## Finding the biaxial strain in the (010) plane that gives AlGa2InP4 (Pm) a chosen mean nearest-neighbour distance

We look for the biaxial strain in the (010) plane at which AlGa2InP4 (Pm) has a mean nearest-neighbour distance of 2.434 Å, within 0.001 Å, using GFN1-xTB in tblite 0.8.0. Only the settings 0, +0.5, +1 and +1.5 % are available for runs.

At 0 %, the first result is 2.421 Å. The value so far is too low. Since stretching a crystal usually moves its atoms apart, the next run uses +0.5 %, which gives 2.427 Å. A straight line through the two latest results hits the target at about +1.08 %. The closest setting is +1 %, with a result of 2.433 Å. That is within the tolerance, which ends the search after three runs.